### Selecting from films with (010) faces that contain arsenic by electron affinity

With PBEsol in Quantum ESPRESSO 7.5, the electron affinity of 17 films with (010) faces that contain arsenic is calculated in turn to find one within 0.04 eV of 3.79 eV. Earlier calculations supply the following values of band gap:

| candidate | crystal structure | film | band gap (eV) |
|---|---|---|---|
| Ga4SbAs3(010) | Cm | 4.1 Å | 1.6 |
| Al2In2As3P(010) | Cm | 10.3 Å | 0.8 |
| GaIn2AsP2(010) | Imm2 | 12.3 Å | 0.9 |
| Al2B2SbAs3(010) | Cm | 3.7 Å | 1.3 |
| GaIn4As4P(010) | Imm2 | 8.4 Å | 0.8 |
| Ga3InSbAs3(010) | Cm | 10.4 Å | 0.6 |
| Al3GaIn2As3P3(010) | Cm | 6.1 Å | 0.4 |
| Al3SbAsP(010) | Cm | 8.2 Å | 1.0 |
| Al3Ga2InAs6(010) | Cm | 18.3 Å | 0.8 |
| Ga2AsN(010) | Cm | 5.3 Å | 1.2 |
| Al3Ga2As3P2(010) | Cm | 7.9 Å | 1.1 |
| AlIn4Sb3As2(010) | Cm | 8.9 Å | 0.9 |
| Si2As2O(010) | Cmc2_1 | 6.3 Å | 1.0 |
| Ga3InAs2P2(010) | Cm | 6.0 Å | 0.3 |
| Al2GaIn3As3P3(010) | Cm | 12.3 Å | 1.1 |
| AlGa3As3P(010) | Cm | 7.9 Å | 1.0 |
| Al2Ga2SbAsP2(010) | Cm | 10.0 Å | 0.6 |

The choice is guided by earlier results for films with (010) faces that contain arsenic: where the band gap is larger, values of electron affinity are mostly lower.

First comes Al3Ga2As3P2(010), which gives 4.29 eV.

This is more than the target, which points toward a larger band gap. Ga4SbAs3(010), with 1.6 eV, gives 3.80 eV.

That meets the target of 3.79 eV, and the search stops after two runs.